# Tuning the minimum optical phonon frequency of MoSeS (single layer) by biaxial strain in its plane

At which biaxial strain in its plane does MoSeS (single layer) have a minimum optical phonon frequency of 178 cm⁻¹, within 1 cm⁻¹? We answer this question with GFN1-xTB calculations in tblite 0.8.0. The calculations are possible at -1, 0, +1 and +2 % and at no other setting.

We begin with a run at 0 %, which gives 175 cm⁻¹. Because the result is too low and one run gives no direction, we add a run at -1 %, which yields 178 cm⁻¹. We reach the target at -1 %, with a result of 178 cm⁻¹, after two runs.